Finding the pressure that gives BN (P6_3/mmc) the isotopically pure lattice thermal conductivity at 300 K we want

Our task is to find the pressure at which BN (P6_3/mmc) has an isotopically pure lattice thermal conductivity at 300 K of 456.44 W/(m K), within 8.00 W/(m K). We shall do this by running r2SCAN+rVV10 calculations in VASP. Runs are possible at 0, 2, 4 and 8 GPa, and at no other settings in between or beyond these.

A first run at 0 GPa returns 300.26 W/(m K).

As the first run was made at an end of the range and fell short, there is just one direction left to explore. Trying 2 GPa gives 350.31 W/(m K).

Fitting a straight line to the last two runs puts the target at about 6.2 GPa. Running at the nearest available setting, 8 GPa, we obtain 460.57 W/(m K).

This lies within the tolerance, so the search is finished after three runs.